Which of 11 crystals of space group P-6m2 has a mean nearest-neighbour distance of 2.51 Å, within 0.03 Å? To answer this, we calculate the mean nearest-neighbour distance of one candidate after another with PBEsol in VASP.

Each candidate's mean atomic mass is known already, and the table below lists it.

```
candidate	mean atomic mass (u)
La2Be3Sb4	87.99
W5Mo2N7	86.37
La2VMoN4	60.09
In2CdSiO6	46.61
TiAl	37.42
BaPtSn	150.37
Re3N	143.16
WMo6C7	60.26
InNi4Bi	93.10
Ni6AuHg	93.71
La2Cu2I	106.36
```

The choice is guided by a tendency seen in earlier results for crystals of space group P-6m2: a higher mean atomic mass mostly goes with a larger mean nearest-neighbour distance.

1. For In2CdSiO6, the first candidate, the mean nearest-neighbour distance is found to be 1.94 Å.
2. The value lies below the target, which points to a crystal with a higher mean atomic mass. For Ni6AuHg, with 93.71 u, the result is 2.50 Å.

This crystal is therefore the one sought, and the search ends here.